Which of the films with (11-20) faces reaches the target surface energy

The target is a surface energy of 2.97 J/m², within 0.10 J/m², among 13 films with (11-20) faces. We evaluate the candidates singly with PBEsol in the unnamed plane-wave code. Previous calculations supply the mean nearest-neighbour distance for each candidate, listed here.

```
candidate	crystal structure	film	mean nearest-neighbour distance (Å)
TaNbN2(11-20)	P-6m2	7.4 Å	2.09
NaBiO3(11-20)	R-3	8.4 Å	2.12
AlInCO(11-20)	P3m1	8.7 Å	1.91
MgZn2N2(11-20)	P-3m1	6.6 Å	1.89
ZnSe(11-20)	R3m	4.0 Å	2.36
WMoC(11-20)	P3m1	6.1 Å	2.06
Ti3AlN4(11-20)	P3m1	6.4 Å	1.88
Zn4CdTeSe4(11-20)	R3m	8.2 Å	2.44
TaNbN(11-20)	P3m1	7.7 Å	2.08
NiS(11-20)	R3m	14.1 Å	2.19
KHgAs(11-20)	P6_3/mmc	6.8 Å	2.79
NbMoN2(11-20)	P-6m2	4.3 Å	2.08
PdSe(11-20)	NiAs type	3.8 Å	2.47
```

The search draws on earlier results for films with (11-20) faces, in which the surface energy is mostly lower where the mean nearest-neighbour distance is larger.

WMoC(11-20) comes first and gives 3.52 J/m². Too high. The next candidate, NiS(11-20), has a larger mean nearest-neighbour distance (2.19 Å) and yields 0.81 J/m². A linear estimate from the last two results suggests a mean nearest-neighbour distance of about 2.09 Å. Among those left, TaNbN2(11-20) is closest with 2.09 Å. Its result is 2.91 J/m². It is the crystal the search is after, so no further candidate is checked.